The band gap of YSc2GaN4 (Cm) as a function of pressure

In this example, runs with PBEsol in Quantum ESPRESSO 7.5 are made at different settings of pressure until the band gap of YSc2GaN4 (Cm) lies within 0.007 eV of 0.564 eV. For this question, the available settings are 0, 4, 8, 12 and 16 GPa only.

A first calculation at 16 GPa gives 0.416 eV. An extreme setting was used first, and the value it produced is below the target. Because no setting lies further out, the search proceeds inward to 12 GPa, which gives 0.451 eV. A linear estimate gives about -0.9 GPa. The next run uses the nearest available setting, 0 GPa, and yields 0.566 eV. This agrees with the target of 0.564 eV to within the tolerance, which ends the search after three runs.